For Ti4Co7Si3Ge3 (R3m), we searched for the pressure at which the density equals 7.10 g/cm³ to within 0.02 g/cm³, using MACE-MPA-0 as implemented in MACE 0.3.16. Only the settings 0, 2, 4 and 8 GPa are accessible in these calculations.

A first run at 4 GPa gives 7.13 g/cm³.

Our value is too high. We know that pressure raises the density, so the next setting to try is 0 GPa, and it yields 6.97 g/cm³.

With the target between the values at 0 GPa and 4 GPa, the next setting is 2 GPa, between the two, giving 7.05 g/cm³.

The search ends without a setting that satisfies the tolerance. Although the target of 7.10 g/cm³ falls between the results at 2 GPa and 4 GPa, both miss it by more than the tolerance. The nearer result is that of 4 GPa, at 7.13 g/cm³, and interpolating linearly gives about 3.2 GPa.